The runs below search 8 crystals that contain sulfur for one with a band gap of 0.42 eV, within 0.10 eV. Candidates are taken in turn, and each is calculated with LDA in the unnamed plane-wave code. The table below gives the mean atomic mass of each candidate, which was already known before the search began.

```json
[
  {"candidate": "HgS", "structure": "rock salt", "mean atomic mass (u)": 116.3},
  {"candidate": "Ga2S3", "structure": "Imm2", "mean atomic mass (u)": 47.1},
  {"candidate": "Na2S", "structure": "antifluorite", "mean atomic mass (u)": 26.0},
  {"candidate": "BaS3", "structure": "P-42_1m", "mean atomic mass (u)": 58.4},
  {"candidate": "MoS2", "structure": "R-3m", "mean atomic mass (u)": 53.4},
  {"candidate": "MoS2", "structure": "P-3m1", "mean atomic mass (u)": 53.4},
  {"candidate": "MgS", "structure": "Cm", "mean atomic mass (u)": 28.2},
  {"candidate": "HfSeS", "structure": "P3m1", "mean atomic mass (u)": 96.5}
]
```

In earlier results for crystals that contain sulfur, a smaller band gap mostly appears together with a higher mean atomic mass, and the search used this relation to decide which candidates to calculate.

The first candidate is MgS, which gives 2.81 eV. To bring the value down, the search turns to HgS, which has a higher mean atomic mass of 116.3 u. Its result is 0.00 eV. A straight line through the last two results puts the target at a mean atomic mass of about 103.1 u. Of the candidates left, HfSeS comes closest, with 96.5 u, and gives 0.30 eV. To bring the value up, the search turns to BaS3, which has a lower mean atomic mass of 58.4 u. Its result is 1.28 eV. For this search, the expected mean atomic mass lay between 58.4 u and 96.5 u, as indicated by the results so far and by the rule used to choose candidates. Since no untried candidate has a mean atomic mass in that window, the search was ended there. The closest value came from HfSeS, at 0.30 eV.